At what biaxial strain in the (001) plane does the band gap of ZrGeO4 (I4_1/a) come to 3.76 eV, give or take 0.01 eV? This search answers the question with PBEsol calculations run in GPAW 26.7.0. The crystal structures used here had been relaxed beforehand with HSE06. Runs are available at -1.5, -0.75, 0, +0.75 and +1.5 % and at no other settings.

At 0 %, the starting point, the calculation yields 3.83 eV. Since the result is above the target and one run gives no direction, we add a run at -0.75 %, which yields 3.90 eV. A straight line through the last two runs reaches the target at about +0.75 %. The nearest available setting is +0.75 %, which gives 3.76 eV. That is within the tolerance, and the search stops here, after three runs in total.

For reference, the runs are listed below in the order in which they were made.

| strain (%) | band gap (eV) |
|---|---|
| 0 | 3.83 |
| -0.75 | 3.90 |
| 0.75 | 3.76 |